## Identifying a crystal with a chosen effective electron mass among sheets that contain antimony

Using rev-vdW-DF2 in VASP 6.6.1, we calculate the effective electron mass of 10 sheets that contain antimony in sequence until one reaches 1.14 mₑ within 0.01 mₑ. The table lists the band gap for every candidate, taken from previous calculations.

\begin{tabular}{lrr}
\hline
candidate & form & band gap (eV) \\
\hline
LiSbO2 & 3 layers & 0.99 \\
Sb4Te4SeS & single layer & 0.86 \\
Sn2BiSb3Te8 & single layer & 0.66 \\
Sb2S2O & 2 layers & 1.47 \\
GeSnSb4Te8 & single layer & 0.55 \\
Sb2Se3 & single layer & 0.80 \\
SnSb2Te4 & 2 layers & 0.34 \\
Bi3SbTe6 & 2 layers & 0.48 \\
Bi2Sb2Te5S & 2 layers & 0.42 \\
GaSb3Te2SeS3 & single layer & 0.40 \\
\hline
\end{tabular}

The choice of the next candidate follows a trend seen in earlier results for sheets that contain antimony: a larger band gap mostly accompanies a larger effective electron mass.

The first candidate is SnSb2Te4, with an effective electron mass of 0.09 mₑ.

The result falls short of the target. We turn to Sb2S2O, whose band gap is larger at 1.47 eV, and obtain 1.14 mₑ.

No further candidates need to be examined, since this crystal meets the tolerance.